BaMoO3 (cubic perovskite): the pressure required for a prescribed change in volume per atom

For BaMoO3 (cubic perovskite), we searched for the pressure yielding a change in volume per atom of -5.1 % within 0.3 %, with each run calculated at the PET-MAD-S 1.6 level in UPET. Runs can be carried out only at 5, 10, 15 and 20 GPa, with no intermediate settings.

The first run, at 15 GPa, gives -7.4 %. The result lies below the target. Because the direction of change is not yet known, a second run at 10 GPa was performed, which gives -5.2 %. This agrees with the target of -5.1 % within the tolerance, and the search therefore ends here.